I wanted to find the biaxial strain in the (0001) plane at which In2S3 (R-3m) had a density of 4.82 g/cm³, to within 0.01 g/cm³, and ran PBE+D3(BJ) calculations in VASP to find it. I was limited to runs at -1.5, -0.75, 0, +0.75 and +1.5 %, so no intermediate settings were tried.

The starting point was 0 %, and the run there gave 4.90 g/cm³. Since stretching a crystal usually lowers its density and the current value was too high, the next run went to +1.5 %. That run gave 4.82 g/cm³. Since that was close enough to 4.82 g/cm³, no further runs were needed.